Here I looked for the pressure that gives CuAg3Br2Cl2 (R-3m) a density of 6.04 g/cm³, allowing a deviation of 0.02 g/cm³. All runs used GFN1-xTB in tblite. One thing to be aware of is that the setting cannot be varied freely. Runs are possible at 0, 1, 2, 3 and 4 GPa and at no other values.

A first run at 3 GPa gives 6.14 g/cm³.

The current result is too high, and pressure raises the density. Putting those two together, the next setting to try was 1 GPa. It gave 5.97 g/cm³.

If the value changed linearly, the target would be reached near 1.8 GPa. So the next run is at 2 GPa, the nearest setting available, giving 6.05 g/cm³.

That is within the tolerance, so the search stops here.